## The share of Bi replaced by Pb at which BiSb (P2_1/m) reaches a chosen lattice parameter b

At which share of Bi replaced by Pb does the lattice parameter b of BiSb (P2_1/m) reach 4.514 Å, within 0.006 Å? Calculations with PET-OMat-S in UPET answer this. Keep in mind that the crystal can be computed at 0, 6.25, 12.5 and 25 % only.

Starting at 25 %, we obtain 4.402 Å.

Next comes 12.5 %, which gives 4.469 Å. It is chosen because the first run, made at the extreme setting, gave a value that was too low, so only settings on the opposite side are left to try.

A linear estimate based on the last two runs gives about 4.1 %. Running at the nearest setting, 6.25 %, yields 4.492 Å.

The linear estimate from the last two runs is about 0.3 %. The closest setting we can use is 0 %, and there the result is 4.513 Å.

That result is close enough to 4.514 Å, and the search stops after four runs.